### Minimum direct gap of NbAlO4 (P-4m2) and the pressure required for a given value

This entry determines, by calculations with PBE in CP2K, the pressure that brings the minimum direct gap of NbAlO4 (P-4m2) to 2.20 eV within 0.01 eV. Calculations are available at the following settings only: 0, 2, 4, 6 and 8 GPa.

The first calculation, at 0 GPa, yields 2.11 eV. The search began at the end of the range. That first value was too low. So the remaining settings all lie on one side. Next comes 4 GPa, which gives 2.15 eV.

A straight line through the last two runs reaches the target at about 9.0 GPa. The nearest available setting, 8 GPa, gives 2.20 eV. This falls within the tolerance of the target, so the search ends.